The task is to find the number of layers at which GeSe (R3m) has a mean nearest-neighbour distance of 2.546 Å, to within 0.002 Å. I use rev-vdW-DF2 in Quantum ESPRESSO 7.5 for the runs. The workflow only runs at a fixed set of settings, so I can choose among 1, 2, 3 and 5 layers and no other values.

The run at 3 layers comes first and gives 2.574 Å. This is too high. To learn which way to move, I run a second point at 5 layers, which gives 2.597 Å. Since the result moved away from the target, I go the other way, to 1 layer, and get 2.547 Å. That is within the tolerance, so the search stops here.